The aim was to find the biaxial strain in the (010) plane for which the mean nearest-neighbour distance of IrRu3O8 (Cmmm) equals 1.952 Å within 0.002 Å. All runs used r2SCAN in GPAW 26.7.0. Calculations are available only at the following settings: -2, -1, 0, +1 and +2 %.

The first setting, 0 %, gives a value of 1.936 Å. It is known that stretching a crystal usually moves its atoms apart. As the value so far was too low, the search moved to +1 %, where the result was 1.943 Å. The straight line through the last two points meets the target at roughly +2.3 %. We therefore ran +2 %, the nearest available setting, and obtained 1.951 Å. With the target of 1.952 Å reproduced within the tolerance, the search is complete.